The lattice parameter b of Nb2MoO8 (Cmm2) is to reach 20.5035 Å, within 0.0100 Å, by choice of the pressure. Runs use MS-PBEl in VASP. The available settings are limited to 0, 2.5, 5 and 7.5 GPa.

At 7.5 GPa the result is 20.4627 Å.

So far the result is too low, and because pressure usually shortens the lattice parameters, the search moves to 5 GPa: 20.5324 Å. No setting meets the tolerance. The target of 20.5035 Å lies between the results for the neighbouring settings 5 GPa and 7.5 GPa, but neither is close enough. The closer is 5 GPa, with 20.5324 Å. A straight line between the two reaches the target at about 6.0 GPa.